This report tracks a search among 10 films with (100) faces for a work function of 4.786 eV within 0.050 eV, using PBE in VASP 6.6.1, one candidate per run.

Known mean nearest-neighbour distance of the candidates, from earlier calculations:

| candidate | crystal structure | film | mean nearest-neighbour distance (Å) |
|---|---|---|---|
| WP2(100) | Cmc2_1 | 9.6 Å | 2.277 |
| SnSb(100) | – | 9 Å, Sn at the surface | 3.028 |
| AlNiCu(100) | Imm2 | 6.9 Å | 2.472 |
| TiTaSi4(100) | Amm2 | 3.6 Å | 2.474 |
| CoNiPd(100) | I4mm | 3.9 Å | 2.412 |
| NbMo(100) | Cmmm | 11.3 Å | 2.713 |
| CoNiSi4(100) | C2/m | 12.4 Å | 2.302 |
| Ca6MgAu(100) | C2/m | 11.8 Å | 3.000 |
| LaPd2Si2(100) | I4/mmm | 8.6 Å | 2.577 |
| TiAu3(100) | I4/mmm | 4.3 Å | 2.737 |

Among films with (100) faces, a larger mean nearest-neighbour distance has mostly gone with a smaller work function in earlier results, and the choice follows this.

1. The first candidate is LaPd2Si2(100), with a work function of 3.932 eV.
2. Below target. The next candidate, WP2(100), has a smaller mean nearest-neighbour distance of 2.277 Å and gives 4.790 eV.

This crystal is therefore the one looked for. Search complete after two runs.